Determination of the pressure at which BaSrZr2O6 (Fm-3m) attains a prescribed mean nearest-neighbour distance

This problem asks for the pressure that brings the mean nearest-neighbour distance of BaSrZr2O6 (Fm-3m) to 2.2079 Å, within 0.0030 Å. Each run is a PBE calculation in VASP 6.6.1. Runs are possible at 0, 4, 8 and 16 GPa, and at no intermediate or other setting.

The search begins at 8 GPa, where the result is 2.2390 Å.

The result so far is too high, and since pressure usually brings the atoms closer together, the setting 16 GPa is the appropriate next step. It gives 2.2096 Å.

This lies within the tolerance of the target value, and no further runs are needed.